## Matching a desired effective electron mass within a set of crystals of three elements

We look for a crystal among 13 crystals of three elements whose effective electron mass is 0.31 mₑ, to within 0.02 mₑ. Each candidate is calculated in turn with LDA, using CP2K 2026.2.

The table below gives the band gap of the candidates, as obtained in earlier calculations.

```
candidate  structure  band gap (eV)
AlGa2P3         P3m1           1.44
Cd5HgTe6          Cm           0.42
Mg4TeSe3        P3m1           1.39
NaScO2          R-3m           4.05
AlBN2            R3m           3.12
AlB2As3        I-4m2           0.56
AlAgSe2        I-42d           1.05
Ga3AlN4           Cm           2.52
Al2SbAs       Pmn2_1           0.87
CaIn2O4       spinel           2.03
GaAl3As4       P-43m           1.10
AlGa6Sb7        Imm2           0.31
Mg7SeS6         Imm2           2.62
```

Among crystals of three elements, a larger band gap has mostly gone together with a larger effective electron mass in earlier results. The search uses this as a guide.

For GaAl3As4, the first crystal calculated, the result is 0.14 mₑ.

Since the value is too low, the next candidate is CaIn2O4, with a larger band gap of 2.03 eV. Its result is 0.30 mₑ.

This is the crystal that was looked for, so the search ends here.